We search 11 crystals of space group R-3 for a transverse speed of sound of 3.876 km/s, within 0.100 km/s, calculating one candidate at a time with r2SCAN in the unnamed plane-wave code.

The table below lists the volume per atom of each candidate from earlier calculations.

```
candidate  volume per atom (Å³)
La2MnNiO6                 11.54
MgGeO3                     9.70
Si                        18.18
CoPtBr6                   25.25
HfNiO3                    11.23
Li2NbBiO6                 11.17
La2MnCdO6                 12.90
NaNbO3                    12.80
PdPt3Te8                  24.55
MgSnO3                    11.29
CoPtCl6                   20.93
```

Among crystals of space group R-3, a larger volume per atom has mostly gone with a lower transverse speed of sound in earlier results, and the search uses this as a guide.

The first candidate is MgGeO3, with a transverse speed of sound of 4.662 km/s.

This lies above the target. With its larger volume per atom of 12.80 Å³, NaNbO3 is calculated next and gives 3.200 km/s.

A linear estimate from the last two results places the target near a volume per atom of 11.37 Å³. The closest remaining candidate is MgSnO3, at 11.29 Å³, with 3.882 km/s.

This crystal meets the target of 3.876 km/s within the tolerance, and the search stops.